**Finding the thickness of a film with (11-20) faces that gives GaAlAs2 (R3m) a chosen band gap**

Using GPAW 26.7.0 with HSE06@PBE, we search for the thickness of a film with (11-20) faces at which GaAlAs2 (R3m) reaches a band gap of 1.69 eV, within 0.04 eV. These calculations start from structures that had been relaxed with PBEsol, not with the method used for the values themselves. Calculations are available only at the following settings: 4, 8, 12 and 16 Å.

Our starting point is 12 Å, which gives 1.55 eV. This is too low, and a single run does not show which way to go. So a second run is made at 4 Å. It gives 2.39 eV. The target lies between the results at 4 Å and 12 Å, so the next run is at 8 Å, between the two. It gives 1.67 eV. With this, the target of 1.69 eV is met within the tolerance, and the search is complete.

For reference, the runs described above are collected in the following table, in the order they were carried out.

```
thickness (Å),band gap (eV)
12,1.55
4,2.39
8,1.67
```